## Finding a crystal with a given minimum direct gap among crystals that contain germanium

We look for a crystal with a minimum direct gap of 2.30 eV, within 0.05 eV, among 11 crystals that contain germanium. Each candidate is calculated separately with MS2, using GPAW 26.7.0. The calculations start from structures that had previously been relaxed with rev-vdW-DF2. For all candidates, the mean atomic mass is known in advance, as shown below.

```
candidate          mean atomic mass (u)
Sc4GeTe7 (P-3m1)                  95.47
GePbO2 (P4/nmm)                   77.96
ScGe2SbS5 (P3m1)                  52.48
Sc2Ge2S5 (P-3m1)                  43.94
Ge2SeS (P2_1/m)                   64.07
GeSnSb4Te8 (P2/m)                121.37
GeSnS2 (Pmc2_1)                   63.86
ZnGeO2 (P4mm)                     42.50
Ge2Sb2Te5 (P-3m1)                114.09
GeSe (Pnma)                       75.80
Sc2Ge2Te5 (P-3m1)                 97.02
```

Earlier results for crystals that contain germanium show that those with a higher mean atomic mass mostly have a smaller minimum direct gap. This trend guides the choice of the next candidate.

We begin with GeSe, for which the calculation gives 1.03 eV. Since the last result is too low, ZnGeO2 is chosen next for its lower mean atomic mass of 42.50 u. The calculation gives 2.28 eV. The result falls within the tolerance, so this crystal is the one sought, found after two runs.